## Finding the pressure that gives Hf3C2 (P6_3/mmc) the wanted volume per atom

The goal is a volume per atom of 14.774 Å³ for Hf3C2 (P6_3/mmc), within 0.030 Å³. We vary the pressure and calculate each setting with r2SCAN in VASP 6.6.1. Only 0, 1.5, 3 and 6 GPa are available as settings for the runs.

At 0 GPa, the first calculation yields 15.079 Å³.

The current value is too high. Physics tells us that pressure lowers the volume per atom. On that basis we pick 1.5 GPa next and get 14.931 Å³.

From the last two runs, a linear estimate gives about 3.1 GPa. The nearest setting we can use is 3 GPa, and it gives 14.790 Å³.

The result falls within the tolerance, and we stop after three runs.

The table below lists every run described above, in the order we made them.

```
pressure (GPa)	volume per atom (Å³)
0	15.079
1.5	14.931
3	14.790
```